For Sn3Te4 (R-3m), we search for the biaxial strain in the (0001) plane that gives a mean nearest-neighbour distance of 3.004 Å within 0.001 Å. The runs use rVV10 in the unnamed code. Calculations are available only at -0.75, 0, +0.75 and +1.5 %.

A first run at +1.5 % yields 3.032 Å. Because stretching a crystal usually moves its atoms apart, a result that is too high points to 0 %. That setting gives 3.013 Å.

A straight line through the last two points meets the target near -0.71 %. We take -0.75 %, the nearest setting, which gives 3.004 Å. The target is reached within the tolerance. In total, three runs were made.